We search 8 crystals with the fcc structure for a Young's modulus of 258.83 GPa, allowing a deviation of 10.00 GPa. The calculations, one candidate at a time, use vdW-DF-cx in VASP.

From earlier calculations we know the mean nearest-neighbour distance of each candidate, and these values are collected in the table that follows.

```
candidate  mean nearest-neighbour distance (Å)
Co                                      2.4525
Al                                      2.8489
Cu                                      2.5330
Ir                                      2.7191
Ni                                      2.4542
Pt                                      2.7787
Pd                                      2.7446
Rh                                      2.6760
```

The choice of candidates is guided by earlier results for crystals with the fcc structure, in which a larger mean nearest-neighbour distance mostly comes with a lower Young's modulus. We start with Cu, whose Young's modulus comes out as 150.55 GPa. Because the value is below the target, we look for a smaller mean nearest-neighbour distance and take Co (2.4525 Å). Its result is 289.38 GPa. From the last two results, a linear estimate gives a mean nearest-neighbour distance of roughly 2.4702 Å. Among the candidates left, Ni is nearest with 2.4542 Å. The result is 265.21 GPa. With this result the search is over, because this crystal is the one being sought.